For Cr (bcc), we look for the pressure that brings the linear thermal expansion coefficient at 300 K to 5.95 ×10⁻⁶/K, allowing a deviation of 0.04 ×10⁻⁶/K, and we do so by running PBEsol calculations in Quantum ESPRESSO 7.5. In answering this, we are restricted to the settings at which a run can be made, namely 0, 2, 4, 6 and 8 GPa.

Our first run is made at 4 GPa and returns 5.79 ×10⁻⁶/K. We are below the target and need a second point to see which way to go. At 2 GPa the calculation gives 5.97 ×10⁻⁶/K. That falls within the tolerance, so no further runs are needed, and the search is complete after two runs.